**A search among crystals that contain nitrogen for a given Young's modulus**

Which of 10 crystals that contain nitrogen has a Young's modulus of 365.87 GPa, within 10.00 GPa? The Young's modulus is calculated for one candidate at a time, with MACE-MPA-0 in MACE.

The formation energy of every candidate is known from earlier calculations. We list them below.

```
candidate,structure,formation energy (eV/atom)
AlSbAsN,P3m1,-0.049
Hf3CN2,Immm,-1.619
Hf3WMo2N6,P3,-0.865
LuAl2N3,Immm,-1.321
HfTi2N3,P2/m,-1.775
VWN2,P-6m2,-0.619
Ca6SiBiN2,Fm-3m,-0.837
HfCr2N3,I4/mmm,-0.911
Nb6CN2,P-3m1,-0.702
Ti3InN4,Pm-3m,-1.055
```

We choose candidates using a trend in earlier results for crystals that contain nitrogen. In these, the Young's modulus is mostly lower when the formation energy is higher. Ca6SiBiN2 is the first candidate. It gives 80.80 GPa. Since the value is too low, we move to a lower formation energy. The candidate is HfTi2N3 (-1.775 eV/atom), which gives 361.19 GPa. The result is close enough to the target of 365.87 GPa. This crystal is the answer, found after two runs.